At which thickness of a film with (001) faces does the mean nearest-neighbour distance of InN (rock salt) reach 2.2873 Å, within 0.0010 Å? We answer this with PET-OMAD-S calculations in UPET. The available settings are 4.7, 9.3, 14 and 18.6 Å. No other settings can be run.

The first run, at 18.6 Å, gives 2.3132 Å.

The starting setting was at the edge of the range, and its value is too high. So the search can only move one way. Next is 14 Å, with a result of 2.3116 Å.

We go further in the same direction, to 4.7 Å. The result is 2.2868 Å.

That is close enough to 2.2873 Å. No further runs are needed.